Take ZnSn5O6 (Pmm2). We change its strain along [010] under uniaxial stress until the uniaxial stress is −0.300 GPa, within 0.060 GPa. The calculations are r2SCAN+D3(BJ), done in VASP. There are runs at -2, -1, +1 and +2 %. Those are the only settings we can use.

Start with +2 %. The value comes out at 0.609 GPa. The value came out too high. What we know is that more stretching needs more tensile stress. So +1 % is the sensible next step. It gives 0.313 GPa. A linear estimate from the last two points puts the target near −1.1 %. We run at −1 %, the closest available setting. That gives −0.280 GPa. This is close enough to −0.300 GPa. We are done, after three runs.